Dependence of the band gap of AlIn3N4 (Cm) on the biaxial strain in the (010) plane

This section determines the biaxial strain in the (010) plane that brings the band gap of AlIn3N4 (Cm) to 0.811 eV, to within 0.010 eV, using r2SCAN as implemented in GPAW 26.7.0. Calculations are available only at the settings -2.25, -1.5, -0.75 and 0 %.

A first calculation at 0 % gives a value of 0.724 eV. The result of the first run, made at an end of the range, is too low. Only settings on one side are left, and -1.5 % comes next, giving 0.891 eV. A linear estimate from the last two results places the target near -0.78 %. The closest setting that can be used is -0.75 %, and it yields 0.809 eV. The result falls within the tolerance, which ends the search after three runs.